Here, 13 crystals that contain scandium are candidates for a band gap of 2.0 eV, with a tolerance of 0.1 eV. Their band gaps are calculated singly with PBEsol, run in Quantum ESPRESSO, until one fits. For each candidate, the mean nearest-neighbour distance is already known from previous calculations:

```
candidate            mean nearest-neighbour distance (Å)
Sc8AlInN10 (P4/m)                                   2.17
Sc3Al2BN6 (Cm)                                      1.83
Li3Sc (Cu3Au type)                                  3.09
ScInO2 (P6_3/mmc)                                   2.14
Sc2Zn2AlInO8 (Cm)                                   1.98
LaSc6AlN8 (C2/m)                                    2.14
Y6Sc4GaInN12 (C2/m)                                 2.25
Sc2AlN3 (P3m1)                                      1.99
Sr2ScNbO6 (Amm2)                                    2.09
LaScInBiO6 (Pm)                                     2.12
Y2ScAg3O6 (C2/m)                                    2.09
Ba2ScRuO6 (Fm-3m)                                   2.15
La2ScFeO6 (P4/mmm)                                  2.08
```

The choice of candidates is guided by a trend seen in earlier results for crystals that contain scandium, in which a larger mean nearest-neighbour distance is mostly accompanied by a smaller band gap.

For Li3Sc, the first crystal examined, the result is 0.0 eV. The last result lies below the target, which points to a crystal with a smaller mean nearest-neighbour distance. Y6Sc4GaInN12, at 2.25 Å, produces 0.4 eV. The result falls short of the target, and the search turns to a smaller mean nearest-neighbour distance. The choice is Sc3Al2BN6, at 1.83 Å, which yields 2.2 eV. A linear estimate from the last two results gives a mean nearest-neighbour distance of about 1.88 Å. Sc2Zn2AlInO8 is nearest among those left. Its mean nearest-neighbour distance is 1.98 Å, and it gives 2.0 eV. This crystal is therefore the one sought, and the search ends here.